Goal: find, among 10 crystals that contain tellurium, a crystal whose shear modulus is 28.33 GPa give or take 0.70 GPa. Method: Stillinger-Weber, code: LAMMPS, one crystal per run.

The following table collects the mean nearest-neighbour distance of the candidates from earlier calculations.

```
candidate    structure  mean nearest-neighbour distance (Å)
Zn4TeSe2S         Aem2                                2.443
Cd4HgTe5           I-4                                2.801
Cd6Te2Se3S          Cm                                2.617
Cd6TeSe5            Cm                                2.629
ZnHg2Te3    I2_12_12_1                                2.799
ZnCdHg2Te4       P-42m                                2.715
Hg5Te4Se            Cm                                2.734
Zn4TeSeS2          R3m                                2.417
Zn5Te2SeS2      C222_1                                2.466
Cd5TeSe2S2       I-4m2                                2.599
```

Earlier results for crystals that contain tellurium show that those with a larger mean nearest-neighbour distance mostly have a lower shear modulus. We use this to guide the choice among the candidates.

Our first calculation is for Zn4TeSeS2: 36.08 GPa. The result is above the target. We move to a larger mean nearest-neighbour distance and pick Cd5TeSe2S2 (2.599 Å), which gives 30.47 GPa. A straight line through the last two results puts the target at a mean nearest-neighbour distance of about 2.668 Å. Of the candidates left, Cd6TeSe5 comes nearest (2.629 Å), and it gives 28.59 GPa. That meets the target of 28.33 GPa within the tolerance, and the search stops here.